Which shear strain between [100] and [001] gives SnO2 (rutile) a mean nearest-neighbour distance of 2.0572 Å? A deviation of up to 0.0006 Å is accepted. The mean nearest-neighbour distance is calculated with PBEsol in Quantum ESPRESSO. Calculations can be done for 0, +1.5, +3 and +4.5 % and for no other setting.

Start at 0 %. This gives 2.0693 Å. The value from the first run is too high. That run used an extreme setting, so every remaining setting lies on one side. We try +3 % next and get 2.0627 Å. The linear estimate from the last two runs is about +5.5 %. We take +4.5 %, the nearest available, and obtain 2.0570 Å. This meets the target, 2.0572 Å, within the tolerance. The search took three runs.